The goal is a volume per atom of 22.27 Å³ for HfSnS4 (P-3m1), within 0.04 Å³. We change the biaxial strain in the (0001) plane and calculate the volume per atom with PBE+D3(BJ), using VASP. Only the settings -0.8, 0, +0.8 and +1.6 % can be used for the runs.

At +1.6 %, the first run gives 22.54 Å³.
The value so far is too high. Since stretching a crystal usually gives it more volume, we move to +0.8 %. It gives 22.29 Å³.
This lies within the tolerance. The search took two runs.